# ZrSe2 (CdI2 type): locating the biaxial strain in the (0001) plane that yields a chosen density

Target for this series: a density of 5.722 g/cm³ for ZrSe2 (CdI2 type), within 0.010 g/cm³, by adjusting the biaxial strain in the (0001) plane. Calculations are done with SevenNet-0+D3(BJ) in SevenNet. Calculations could be carried out only at the following settings: -2.25, -1.5, -0.75 and 0 %.

Starting at 0 %, the calculation yielded 5.690 g/cm³.

Given that stretching a crystal usually lowers its density, a value that is too low indicates on which side the next setting should lie. Accordingly, −0.75 % was chosen and gave 5.744 g/cm³. The target of 5.722 g/cm³ is bracketed by the results for −0.75 % and 0 %, which are neighbours among the available settings. Both miss the tolerance, so no setting is accepted. The result for −0.75 % is the closest, at 5.744 g/cm³. By linear interpolation the target would be reached at about −0.44 %.